To see at which biaxial strain in the (100) plane WMo3N4 (C2/m) attains a volume per atom of 10.23 Å³, within 0.03 Å³, we run a sequence of calculations with r2SCAN in VASP. The calculations are limited to a fixed set of settings, namely -2.4, -1.2, 0, +1.2 and +2.4 %, and no values in between are available.

We begin at −1.2 % and obtain 9.89 Å³.
The value so far is too low. Since stretching a crystal usually gives it more volume, the next setting should lie on the side this indicates, and so we take 0 %, which gives 10.06 Å³.
A straight line through the last two runs reaches the target at about +1.2 %. The nearest available setting is +1.2 %, and it gives 10.23 Å³.
This is within the tolerance, and the search is complete after three runs.